Adjusting biaxial strain in the (0001) plane to bring KAs4IO6 (P6/mmm) to a target band gap

I want the biaxial strain in the (0001) plane at which KAs4IO6 (P6/mmm) has a band gap of 1.877 eV, to within 0.020 eV. The runs are PBEsol calculations in GPAW 26.7.0 with local orbitals. Structure relaxation was done earlier, with PBE. The settings available to me are 0, +0.5, +1 and +1.5 %, and no others.

I start at 0 %, which gives 2.214 eV. My first run was at one end of the range of settings, and its value came out too high. That leaves only settings on one side, so I ran +1 % next. It gives 1.992 eV. Taking the last two points as a straight line puts the target at roughly +1.52 %, so I go to +1.5 %, the nearest setting. It gives 1.885 eV. The result matches the target of 1.877 eV closely enough, so I end the search.